The question is at which biaxial strain in the (010) plane the density of VReMo2S8 (Pmm2) reaches 5.653 g/cm³, within 0.010 g/cm³. I answered it with LDA calculations in SIESTA. Calculations can only be done at 0, +1, +2 and +3 %.

The first run, at 0 %, gives 5.857 g/cm³. So far the value is too high. The next setting follows from the fact that stretching a crystal usually lowers its density, which points to +2 %. Its result is 5.658 g/cm³. This is close enough to 5.653 g/cm³, and the search ends after two runs.